Lattice parameter a of ZnCd2Pt (P4/mmm) as a function of share of Cd replaced by In

The aim is the share of Cd replaced by In at which ZnCd2Pt (P4/mmm) has a lattice parameter a of 3.57 Å, within 0.01 Å. Runs with PBEsol in VASP are used to find it. The available settings are limited to 0, 25, 50, 75 and 100 %.

Starting at 0 % gives a value of 3.50 Å. An end-of-range setting was used first. Its value was too low, and only one direction was left open. The next run, at 25 %, gave 3.53 Å.

A linear estimate points to roughly 58 %, so the next run is at the nearest setting, 50 %. It gives 3.55 Å. A linear estimate from the last two results puts the target near 75 %. The closest setting is 75 %, which gives 3.57 Å. This meets the target of 3.57 Å within the tolerance, and the search stops after four runs.